The aim was to find which of 12 crystals of space group P6_3mc had a minimum direct gap of 1.231 eV, within 0.070 eV. The minimum direct gap was calculated for one candidate at a time with WC in GPAW. Before the search, the volume per atom of each candidate was already known from earlier calculations:

| candidate | volume per atom (Å³) |
|---|---|
| ZnS | 19.204 |
| MgHgS2 | 24.102 |
| LiMgSb | 23.689 |
| CdZnS2 | 21.823 |
| ZnHgS2 | 22.257 |
| BeHgS2 | 19.333 |
| KSnAs | 30.874 |
| HgPbTe2 | 39.693 |
| CdHgS2 | 25.178 |
| LiZnSb | 19.845 |
| LiBeSb | 16.688 |
| SiC | 10.378 |

Among crystals of space group P6_3mc, a larger volume per atom mostly went with a smaller minimum direct gap in earlier results, and the search made use of this.

The search began with KSnAs, whose minimum direct gap came out as 0.463 eV. Being too low, this pointed to a crystal with a smaller volume per atom. The choice was CdHgS2, with 25.178 Å³, and it gave 0.156 eV. CdHgS2 did not follow the rule of thumb, and its result lay further from the target. The volume per atom was thus not all that counted, and the search went on. Since the value was too low, LiBeSb was calculated next, as its volume per atom of 16.688 Å³ was smaller. The result was 1.256 eV. The search ended here, since this crystal was the one being looked for.